### Determination of the thickness of a film with (11-20) faces at which GaP (wurtzite) attains a prescribed ionisation energy

The following question is considered: at which thickness of a film with (11-20) faces is an ionisation energy of 5.493 eV obtained for GaP (wurtzite), within 0.020 eV? It is answered by calculations with PBEsol in GPAW 26.7.0. The settings open to calculation are restricted to 3.9, 5.8, 7.8 and 9.7 Å.

At 7.8 Å, the first run yields 5.588 eV. This exceeds the target, but one run alone does not reveal how the value responds to the setting. A second run at 9.7 Å gives 5.504 eV. With this result the target of 5.493 eV is reached within the tolerance, and the search is ended.